The lattice parameter c of BaO (NiAs type) as a function of share of Ba replaced by Sr

At which share of Ba replaced by Sr does the lattice parameter c of BaO (NiAs type) come to 6.31 Å, within 0.01 Å? We answer this with r2SCAN calculations in the unnamed code. Runs are available at 0, 33.3, 66.7, 83.3 and 100 % and at no other setting.

A first calculation at 0 % gives 6.62 Å. The opening run at the edge of the range returns a value above the target. That leaves settings on one side only, and 66.7 % comes next, with a result of 6.33 Å.

The step helps but not enough. A run further on, at 100 %, returns 6.21 Å. With the target between the values at 66.7 % and 100 %, we try 83.3 %, between the two, and get 6.27 Å. Settings 66.7 % and 83.3 % are neighbours, and their results enclose the target of 6.31 Å. Neither result lies within the tolerance, so the search stops without a match. The nearest result belongs to 66.7 % (6.33 Å), and a straight line between the two reaches 6.31 Å at roughly 72 %.